**Exercise: adjusting the strain along [001] under uniaxial stress to set the volume per atom of Cu3SbSe4 (I-42m)**

At what strain along [001] under uniaxial stress does the volume per atom of Cu3SbSe4 (I-42m) reach 22.17 Å³, to within 0.01 Å³? We answer this with calculations using PBEsol in Quantum ESPRESSO. Calculations can only be run at the following settings: -1, 0, +1 and +2 %.

We start at 0 %, which gives 22.09 Å³.

At this stage the value is too low. We know that stretching a crystal usually gives it more volume, so we move to +1 % and obtain 22.13 Å³.

A straight line through the last two runs reaches the target at about +2.0 %. The nearest available setting is +2 %, which gives 22.17 Å³.

This is within the tolerance, so the search stops here.